Using CP2K with PBE, we search for the biaxial strain in its plane at which CdBr2 (single layer) reaches a band gap of 3.292 eV, within 0.004 eV. Calculations are available only at the following settings: -0.75, 0, +0.75 and +1.5 %.

Our starting point is 0 %, which gives 3.280 eV.

Too low, then. One result alone does not show the direction, so the next run is at +0.75 %. The result is 3.252 eV.

The last step went the wrong way, so the next run is at -0.75 %, on the other side. It gives 3.301 eV.

No available setting meets the target. The neighbouring settings -0.75 % and 0 % give results on either side of 3.292 eV, yet both fall outside the tolerance. The nearest is -0.75 %, with 3.301 eV, and linear interpolation between the two places the target at about -0.43 %.